**Finding a crystal with a chosen shear modulus among crystals that contain tin**

The aim is to find, among 11 crystals that contain tin, one with a shear modulus of 20.1 GPa within 3.0 GPa. Candidates are calculated one at a time with SevenNet-l3i5 in SevenNet 0.13.0. Values of formation energy from prior calculations are available for all candidates:

```
candidate,formation energy (eV/atom)
Zr5AuSn3 (P6_3/mcm),-0.579
AlNi2Cu3AgSn (Pmm2),-0.125
NiAg2Sn (Pmn2_1),0.006
Si3Ge2Sn (P3m1),0.092
GaNi6Sn (P-6m2),-0.240
HfGe3Sn4 (P3m1),0.188
BaTiSnPbO6 (Ama2),-2.217
ZnCdSn2O4 (P4/mmm),-0.903
SrCaSn2O6 (Fm-3m),-2.116
BaSn2PbO6 (Pmm2),-1.773
SiSn2Pb (R3m),0.233
```

For crystals that contain tin, previous results indicate that the shear modulus is mostly lower where the formation energy is higher. Candidates are chosen accordingly.

The calculation for BaSn2PbO6, the first candidate, gives a shear modulus of 77.2 GPa.

The value lies above the target. The next candidate has a higher formation energy: SiSn2Pb, at 0.233 eV/atom, which gives 12.0 GPa.

Drawing a straight line through the two latest results gives a formation energy of about -0.016 eV/atom. NiAg2Sn, with 0.006 eV/atom, is closest among those left and yields 19.5 GPa.

The crystal therefore meets the requirement, and the search stops after three runs.